We want the biaxial strain in the (111) plane at which Si5Ge3 (P-43m) has an in-plane stress of -2.5 GPa, within 0.5 GPa. The calculations for this are done with PBE in the unnamed plane-wave code. Only the settings -2.4, -1.2, +1.2 and +2.4 % can be used for the runs, so we have to pick from this list.

At -2.4 %, the first calculation gives -5.0 GPa. The value so far is too low. Since more stretching needs more tensile stress, the next run uses +1.2 %, and it gives 2.2 GPa. If we draw a straight line through the last two results, it hits the target at about -1.1 %. We run the nearest available setting, -1.2 %, and get -2.4 GPa. This result is within the tolerance, and we are done after three runs.